We want the transverse speed of sound of InAs (zinc blende) to come to 2.909 km/s, give or take 0.060 km/s, by changing the share of In replaced by Al. Each run is a calculation with PBEsol in Quantum ESPRESSO. Only the following settings are available for runs: 0, 25, 50, 75 and 100 %.

At 50 %, the starting point, the result is 2.598 km/s.

We are below the target and do not yet know in which direction the value rises, so a second run is made at 25 %. It yields 2.368 km/s.

Drawing a straight line through the last two results, we expect the target near 84 %. We run at 75 %, the closest setting available, and obtain 2.885 km/s.

This result is close enough to the target of 2.909 km/s, and we stop here after three runs.